**Search for a target volume per atom among crystals of space group Pm**

Calculations with PBE in VASP are used to find, among 11 crystals of space group Pm, one whose volume per atom equals 14.548 Å³ within 0.300 Å³. One candidate is calculated at a time. The following table gives the known mean atomic mass for all candidates.

| candidate | mean atomic mass (u) |
|---|---|
| Zn6Al3GaO12 | 33 |
| Mn10Ga3InFe2 | 62 |
| PdPt3Si4 | 100 |
| Ga2In3Co10Si | 69 |
| MnCrSO | 39 |
| Ni4CuAg7Sn4 | 96 |
| BaSrPb2S4O16 | 43 |
| CoPd3Si3Ge | 67 |
| Co2PdPtGe4 | 89 |
| Si4GeSn3 | 68 |
| Zr18FeCo4Si4 | 76 |

The search draws on a tendency seen in earlier results for crystals of space group Pm, where those with a higher mean atomic mass mostly also have a larger volume per atom.

BaSrPb2S4O16 is taken first. Its volume per atom comes out as 14.147 Å³.

Since the result is below target, CoPd3Si3Ge is chosen for its higher mean atomic mass of 67 u. It gives 14.537 Å³.

As the result falls within the tolerance, this crystal is the one the search was for.